Task: find the biaxial strain in the plane normal to [111] that brings the volume per atom of PbTe (rock salt) to 34.69 Å³ (tolerance 0.06 Å³). Method: PBE, program: the unnamed code. The set of settings for which results can be obtained is limited to -2.5, -2.08, -1.67, -1.25, -0.83, -0.42, 0, +0.42, +0.83, +1.25, +1.67, +2.08 and +2.5 %.

The first run, at -1.67 %, gives 34.84 Å³. The last result is too high, and stretching a crystal usually gives it more volume. Accordingly, -2.08 % is tried next. It yields 34.69 Å³. The tolerance is met, so no further run is needed.